Objective: find the biaxial strain in the (0001) plane at which the mean nearest-neighbour distance of Ta2NbWC4 (P-6m2) reaches 2.2028 Å within 0.0010 Å. Each run is a PBEsol calculation in VASP. Runs are available only at the following settings: -3, -2, -1 and 0 %.

Run 1, at 0 %: 2.2206 Å.
The current result is too high. It is known that stretching a crystal usually moves its atoms apart. Accordingly, -1 % is chosen next. Result: 2.2113 Å.
A straight line through the two most recent results crosses the target at approximately -1.9 %. Calculated at -2 %: 2.2026 Å.
The result agrees with the target of 2.2028 Å within the tolerance. The search is complete after three runs.